From 13 crystals that contain cadmium, a crystal is to be identified whose band gap is 0.71 eV, within 0.10 eV. The band gap is obtained one candidate at a time from PBE calculations in Quantum ESPRESSO.

The table below lists the formation energy of each candidate, as obtained in earlier calculations.

```
candidate             formation energy (eV/atom)
RbCd2Hg2As3 (P-4m2)                       −0.072
Cs2Cd2Br3Cl3 (P-6m2)                      −1.448
CdPb4Te4Se (R3m)                          −0.409
MnZnCd2Te4 (Cm)                           −0.357
CaZnCdS3 (P3m1)                           −1.056
ZnCd2CuO4 (P3m1)                          −0.873
Ga2Cd3SnO8 (Cm)                           −1.403
CaZnCd2O4 (P1)                            −1.534
MgCd2SnO4 (Amm2)                          −1.336
Al6Cd4SO12 (I-43m)                        −2.307
Cd7Se5S2 (R-3m)                           −0.478
Cd2AsCl (R-3m)                            −0.358
MgZn2CdTe4 (P3m1)                         −0.553
```

The choice is guided by earlier results for crystals that contain cadmium: where the formation energy is higher, the band gap mostly takes a smaller value. The search begins with Ga2Cd3SnO8. Its band gap is calculated to be 0.42 eV. As the value falls short of the target, the next candidate should have a lower formation energy. This is CaZnCd2O4, at −1.534 eV/atom, which gives 0.78 eV. This crystal is therefore the one sought, and the search ends.